The question is at which share of P replaced by As the lattice parameter a of InP (zinc blende) reaches 6.094 Å, within 0.010 Å. I answered it with PET-OMAD-S calculations in UPET. We can only run the calculations at 0, 25, 50, 75 and 100 %.

The first setting is 50 %. The result is 5.984 Å.

That is too low, and one run does not show which way to go, so the second run is at 100 %. It gives 6.093 Å. This lies within the tolerance of the target, which ends the search.